The share of As replaced by Sb at which AlAs (rock salt) reaches a given volume per atom

The question here is what share of As replaced by Sb brings the volume per atom of AlAs (rock salt) to 22.444 Å³, within 0.200 Å³. Runs with OFR2 in VASP are used to find it. Calculations exist at 0, 25, 50, 75 and 100 %. Settings in between were not run.

The first run, at 25 %, gives 19.497 Å³.
Since the value is too low and the direction is not yet known, a second run is made at 50 %. The result is 20.758 Å³.
Drawing a straight line through the last two results puts the target near 83 %. The closest setting that can be used is 75 %, and it gives 21.960 Å³.
The result came closer to the target but did not reach it, so the search continues to 100 %. There the result is 23.130 Å³.
The results for 75 % and 100 % bracket the target of 22.444 Å³. These are neighbouring settings, and neither gives a result inside the tolerance. The best available is 75 %, which gives 21.960 Å³. Drawing a straight line between the two results, the target would be reached at about 85 %.